The aim is to find the strain along [0001] under uniaxial stress at which the transverse strain of GaCuSeS (P3m1) equals 0.47 % to within 0.05 %. Calculations were performed with PBEsol in VASP. Calculations are available only at -1.5, -0.75, +0.75 and +1.5 %.

Starting at +1.5 %, the calculation gives -0.46 %. It is known that a crystal that is stretched in one direction usually shrinks across it. As the value so far is too low, the next run used +0.75 % and yielded -0.23 %. From a straight line through the previous two runs, the target is expected at about -1.53 %. The next run was therefore made at -1.5 % and gives 0.47 %. This meets the target within the tolerance, so the search terminates.